A search of crystals of space group P3m1 that contain nitrogen for a given bulk modulus

Among 15 crystals of space group P3m1 that contain nitrogen, one with a bulk modulus of 128.81 GPa, within 4.00 GPa, is sought. Calculations use PBE in Quantum ESPRESSO, one candidate per run. The formation energy of each candidate is known from earlier calculations and is listed below.

| candidate | formation energy (eV/atom) |
|---|---|
| YScAlN3 | -1.471 |
| YAlInN3 | -0.697 |
| YScInN3 | -1.079 |
| MgSnN2 | -0.224 |
| YScGaN3 | -1.139 |
| ScAlIn2N4 | -0.644 |
| GaInN2 | -0.107 |
| YAlIn2N4 | -0.564 |
| Al2InP2N | -0.263 |
| Al2BP2N | -0.481 |
| ZnSiN2 | -0.450 |
| HgSiPN | 0.156 |
| MgGeN2 | -0.369 |
| MgSiN2 | -0.822 |
| B2PN | -0.246 |

For crystals of space group P3m1 that contain nitrogen, earlier results link a higher formation energy to a lower bulk modulus in most cases. This trend guides which candidate comes next.

Starting with MgSnN2, the calculated bulk modulus is 113.09 GPa. The result is below target. Next is MgGeN2, with a lower formation energy of -0.369 eV/atom, giving 127.44 GPa. With this result inside the tolerance, this crystal is the answer. The search ends.